## A target minimum direct gap among films that contain selenium

This workflow searches 10 films that contain selenium for one whose minimum direct gap equals 0.98 eV to within 0.04 eV, calculating candidates one after another with PBE in Quantum ESPRESSO.

Earlier calculations already provide the mean nearest-neighbour distance for every candidate, and these values are collected in the following table.

```
candidate	crystal structure	film	mean nearest-neighbour distance (Å)
Cd5Te3Se2(110)	–	12 Å, Se at the surface	2.7441
GeSn4Te4Se(11-20)	R3m	8.8 Å	2.8860
Li3PSe2S2(110)	Fmm2	11.6 Å	2.2490
HgSe(110)	zinc blende	4.4 Å	2.6160
Zn4CdSe5(11-20)	R3m	8.2 Å	2.4532
CdHg4Se5(100)	I-4m2	6.6 Å	2.6504
KIn2AgSe2(11-20)	P-3m1	4.1 Å	2.7588
Cd4Se3S(010)	Cm	6.5 Å	2.5838
Pb5Te2Se3(100)	C2/m	12.9 Å	2.9916
Cd3Se2S(100)	Imm2	6.5 Å	2.5628
```

Among films that contain selenium, earlier results show that those with a larger mean nearest-neighbour distance mostly have a smaller minimum direct gap. This guides the choice of the next candidate. Beginning with Cd3Se2S(100), the workflow obtains a minimum direct gap of 1.52 eV. With the last result too high, KIn2AgSe2(11-20) is chosen next for its larger mean nearest-neighbour distance of 2.7588 Å. Its calculation gives 1.01 eV. The result matches the target of 0.98 eV within the tolerance, so the search stops with this crystal.